Search over pressure for a set density of Ga3InAs2N2 (Pm)

Goal for Ga3InAs2N2 (Pm): find the pressure that gives a density of 5.64 g/cm³, to within 0.03 g/cm³. Runs are done in VASP at the PBE level. Runs can be done only at 0, 4, 8 and 12 GPa.

Run 1, at 8 GPa, yields 6.11 g/cm³. Pressure raises the density. With the value too high, that points to 0 GPa as the next setting. Result: 5.64 g/cm³. Close enough to 5.64 g/cm³. Stopped after two runs.